Which of 12 crystals that contain hydrogen has a mean nearest-neighbour distance of 3.1258 Å, within 0.0500 Å? The mean nearest-neighbour distance is calculated for one candidate at a time with PBE in GPAW. The candidates and their known mean atomic masses are as follows.

| candidate | structure | mean atomic mass (u) |
|---|---|---|
| VH2 | fluorite | 18 |
| RbHO | P2_1/m | 34 |
| CsRbH2 | R-3m | 55 |
| SrGaSiH | P3m1 | 47 |
| ZnAgH3 | cubic perovskite | 35 |
| RbH | P6_3/mmc | 43 |
| K2LiFeH6 | P4/mmm | 15 |
| Al3GaH12 | R-3m | 10 |
| ScHO2 | Pnma | 19 |
| Sr2CoH6 | Fm-3m | 27 |
| NaAlH4 | I-4m2 | 9 |
| TiFeH2 | Pmma | 26 |

Previous work on crystals that contain hydrogen shows that their mean atomic masses and mean nearest-neighbour distances mostly increase together, which guides the selection.

The calculation for ScHO2, the first candidate, gives 1.4616 Å. Since the value falls short of the target, SrGaSiH follows, with a higher mean atomic mass of 47 u. It yields 2.1439 Å. To raise the result, we choose CsRbH2, whose mean atomic mass of 55 u is higher. The calculation gives 3.0928 Å. This result lies within the tolerance, which identifies the crystal being searched for.